Our goal is an effective electron mass of 0.44 mₑ, within 0.04 mₑ, among 12 crystals that contain lead. We run LDA in SIESTA on one candidate at a time.

We start from the band gap of each candidate, which earlier calculations provide. The table shows the values.

```
candidate          structure  band gap (eV)
Cd4Pb2SeS5              P3m1           0.82
SnPbO3                  P4mm           0.95
ZnPb3Se2S2                Cm           0.65
YTaPb2F12               C222           4.33
TiSnPb2O6              Fm-3m           2.57
CdPbSe2                   Cm           0.46
ZnHg2PbTe4               R3m           0.50
MgPb3Se2S2                Cm           0.55
PbZrO3      cubic perovskite           2.33
CdPbS2                  R-3m           0.60
Ti2SnPb3O9              Cmmm           2.31
Mg2PbI6                  R3m           2.28
```

We can use a trend from earlier results here. For crystals that contain lead, those with a larger band gap mostly also have a larger effective electron mass. Our first candidate, MgPb3Se2S2, gives an effective electron mass of 0.22 mₑ. We are below the target. The next crystal, Cd4Pb2SeS5, has a larger band gap (0.82 eV) and gives 0.79 mₑ. A straight line through the last two results puts the target at a band gap of about 0.65 eV. Among the remaining candidates, ZnPb3Se2S2 comes nearest (0.65 eV), and it gives 0.32 mₑ. The search stops here with no hit. Judging from the results and the selection rule, the band gap of the wanted crystal should lie between 0.65 eV and 0.82 eV, and no candidate left on the list has a band gap in that window. For reference, the nearest value came from ZnPb3Se2S2: 0.32 mₑ.